One candidate at a time, r2SCAN+D3(BJ) runs in GPAW look for a crystal among 12 films that contain phosphorus with an electron affinity of 5.27 eV, within 0.03 eV. The geometries used here were relaxed with PBEsol beforehand.

The table lists the band gap of each candidate, as known from earlier calculations.

```
candidate         crystal structure    film  band gap (eV)
AlP(11-20)                 wurtzite   7.7 Å           2.20
Ga5As3P2(100)                  Imm2   7.9 Å           1.36
In2AsP(11-20)                  P3m1   8.4 Å           1.66
AlIn2P3(010)                   Imm2  18.2 Å           1.53
BeSiP2(11-20)                   R3m   9.0 Å           0.24
AlInP2(11-20)                   R3m   8.0 Å           1.73
GaIn2AsP2(100)                 Imm2   8.2 Å           1.44
Al2GaAs2P(11-20)               P3m1   4.0 Å           2.21
Al3AsP2(11-20)                 P3m1   9.8 Å           1.19
GaIn2P3(100)                  I-4m2   8.1 Å           1.43
GaAlP2(11-20)                   R3m   7.7 Å           1.61
Ga3As2P(11-20)                 P3m1   9.9 Å           1.08
```

The choice is guided by earlier results for films that contain phosphorus: a larger band gap has mostly come with a smaller electron affinity.

Starting with Ga5As3P2(100), the calculated electron affinity is 4.03 eV.

Since the result falls short of the target, the next candidate is chosen with a smaller band gap. This is Ga3As2P(11-20), with a band gap of 1.08 eV, and its calculation yields 4.23 eV.

To go up, the next choice is BeSiP2(11-20), whose band gap of 0.24 eV is smaller. It gives 5.27 eV.

This is the crystal that was wanted, and the search ends.